## Tuning the density of ZnS (P6_3mc) through the biaxial strain in the (10-10) plane

At which biaxial strain in the (10-10) plane does the density of ZnS (P6_3mc) reach 4.39 g/cm³, to within 0.01 g/cm³? Calculations with PBEsol in the unnamed plane-wave code answer the question. The available runs cover -3.6, -2.4, -1.2 and 0 % and nothing in between.

At 0 %, the first calculation yields 4.21 g/cm³. The value so far is too low. Since stretching a crystal usually lowers its density, the next setting to try is -2.4 %, which gives 4.33 g/cm³. The last two results, joined by a straight line, suggest about -3.6 %. At -3.6 %, the nearest setting on offer, the value is 4.39 g/cm³. The value meets the target of 4.39 g/cm³ within the tolerance. The search is complete after three runs.

Here are all the runs from this search, in the order they were carried out.

```
strain (%)  density (g/cm³)
0                      4.21
-2.4                   4.33
-3.6                   4.39
```